# Selection of a crystal by volume per atom from crystals that contain oxygen

A volume per atom of 12.87 Å³, to within 0.20 Å³, is the aim of a search among 10 crystals that contain oxygen. Candidates are calculated one at a time with BLYP+D3 in VASP. Known values of the mean atomic mass are given for all candidates in the following table.

```
candidate  structure  mean atomic mass (u)
BPO4             I-4                    18
MgO2            Pa-3                    19
HfO2          rutile                    70
Cu2O           Pn-3m                    48
NiO        rock salt                    37
ZrO2        P4_2/nmc                    41
SnO2          rutile                    50
TiO2        P4_2/mnm                    27
BaO2          I4/mmm                    56
Al2O3            R-3                    20
```

For crystals that contain oxygen, a higher mean atomic mass has mostly been found together with a larger volume per atom. The next candidate is chosen on this basis.

A volume per atom of 11.61 Å³ is obtained for the first candidate, ZrO2.

As the value is too low, SnO2 is calculated next, its mean atomic mass being higher at 50 u. The result is 12.68 Å³.

This crystal matches the target of 12.87 Å³, and the search is stopped.